The question here is at which strain along [010] under uniaxial stress the volume per atom of Li8SiGeO8 (Amm2) reaches 9.286 Å³, within 0.008 Å³. I answered it with PET-OMAD-S calculations in UPET. Results can be computed for -1.6, -0.8, 0, +0.8 and +1.6 %, but not for any other setting.

A first run is made at 0 %. It gives 9.247 Å³. So far the result is too low. Since stretching a crystal usually gives it more volume, the next setting should be +1.6 %. The run with +1.6 % gives 9.328 Å³. A linear estimate from the last two runs puts the target near +0.77 %. The closest setting I can use is +0.8 %. The result there is 9.287 Å³. The target of 9.286 Å³ is met within the tolerance. The search took three runs.